**Determination of the pressure that yields a target density of states near the Fermi level in Ti2FeSe2S2 (C2/m)**

Using CP2K at the PBE level, we search for the pressure at which the density of states near the Fermi level of Ti2FeSe2S2 (C2/m) equals 0.61 states/eV per atom within 0.01 states/eV per atom. Runs could be performed exclusively at 0, 5, 10 and 20 GPa, and no intermediate settings were considered.

A first calculation is made at 0 GPa, giving 0.64 states/eV per atom. A result that is too high at the outermost setting leaves only one direction open. The subsequent run therefore used 10 GPa, for which the value was 0.52 states/eV per atom. As the target falls between the values at 0 GPa and 10 GPa, the next calculation is performed at 5 GPa, returning 0.57 states/eV per atom. Results for the neighbouring settings 0 GPa and 5 GPa lie on either side of the target of 0.61 states/eV per atom, and neither is within the tolerance. The best available setting is thus 0 GPa, which gives 0.64 states/eV per atom. Interpolating linearly between the two results yields an estimate of about 2.1 GPa.